This entry determines the strain along [0001] under uniaxial stress at which the static permittivity of La2O3 (P-3m1) reaches 30.9, within 0.1, using PBE calculations in VASP. Runs exist for -2, -1, 0, +1 and +2 % only.

The search begins at 0 %, with a result of 30.1. Since one run cannot show the direction, a second is made at +2 % after this low value. It returns 31.9. Drawing a straight line through the two latest results puts the target near +0.9 %. At +1 %, the nearest setting, the result is 30.9. With that, the result lies within the tolerance, and the search stops after three runs.